The mean nearest-neighbour distance of InAlN2 (P3m1) depends on the share of N replaced by As. We look for the setting that gives 2.31 Å, within 0.03 Å. Each run uses PBEsol in VASP 6.6.1. The runs exist for 0, 12.5, 50, 75 and 100 %, and for no other settings.

At 12.5 % the calculation gives 2.00 Å. The value is too low. One run does not show which way to go, so we try 50 %. It gives 2.19 Å.

A straight line through the last two runs reaches the target at about 74 %. The nearest available setting is 75 %. It gives 2.31 Å. This meets the target of 2.31 Å. The search ends.